The task is to find which of 10 crystals of space group R3m has a maximum zone-centre phonon frequency without LO shift of 592 cm⁻¹, within 10 cm⁻¹. For this, the maximum zone-centre phonon frequency without LO shift of one candidate after another is calculated with PET-OMat-S, using UPET. Before the search is started, the known values of bulk modulus for the candidates are listed, taken from earlier calculations.

| candidate | bulk modulus (GPa) |
|---|---|
| AlCoPt2 | 185.9 |
| SrZnGaPt | 60.7 |
| HfTi4V2N7 | 260.1 |
| Hf2Nb2N3 | 222.2 |
| Nb3Co7W3 | 224.6 |
| Al2Ga2InP5 | 74.2 |
| AlGa4Sb3P2 | 52.9 |
| HfAlSiC | 142.2 |
| YSc2In2N5 | 169.2 |
| Ti2AlNi2P | 139.7 |

From earlier results it is known that, for crystals of space group R3m, the maximum zone-centre phonon frequency without LO shift is mostly higher when the bulk modulus is higher. This rule, which is limited to crystals of space group R3m, is followed here.

A value of 360 cm⁻¹ is obtained for AlCoPt2, the first candidate. The result lies below the target. For this reason HfTi4V2N7 is taken next, as its bulk modulus is higher (260.1 GPa). A value of 583 cm⁻¹ is obtained. The target, 592 cm⁻¹, is met within the tolerance, so the search ends with this crystal after two runs.